To find the biaxial strain in the (100) plane at which GeS2 (I-42d) had a volume per atom of 24.285 Å³, within 0.060 Å³, a series of HSE06 calculations was run in the unnamed plane-wave code. Only the settings -1, 0, +1 and +2 % were available for the runs.

At 0 %, the first run gave 24.674 Å³. The result up to this point had been too high. As stretching a crystal usually gives it more volume, -1 % lay on the side that should correct this, and it gave 24.299 Å³. That value was close enough to 24.285 Å³, and no further runs were made. In total the search took two runs.